Here the question was which of 8 crystals that contain tantalum reaches a maximum zone-centre phonon frequency without LO shift of 804 cm⁻¹, to within 20 cm⁻¹. The candidates were done one after another with PBE in VASP 6.6.1. We already have the mean nearest-neighbour distance of each candidate from previous calculations. They are:

| candidate | mean nearest-neighbour distance (Å) |
|---|---|
| TaIrO4 (Cmmm) | 2.0176 |
| Na3TaSe4 (I-43m) | 2.6719 |
| ScTaS2 (P-6m2) | 2.5086 |
| RbTaO3 (Amm2) | 2.1259 |
| Li2TaNbO6 (P4/mmm) | 2.1290 |
| Ca2TaBiO6 (Pmm2) | 2.0635 |
| TaP (NiAs type) | 2.5406 |
| LuTaO4 (P2/c) | 1.9830 |

Earlier results for crystals that contain tantalum show that those with a larger mean nearest-neighbour distance mostly have a lower maximum zone-centre phonon frequency without LO shift. That gives a sensible way to choose which candidate to try.

The first candidate is RbTaO3, and its maximum zone-centre phonon frequency without LO shift comes out at 538 cm⁻¹. This is less than the target, which points toward a smaller mean nearest-neighbour distance. LuTaO4, with 1.9830 Å, gives 799 cm⁻¹. This is close enough to the target of 804 cm⁻¹, so the search ends here, after two runs.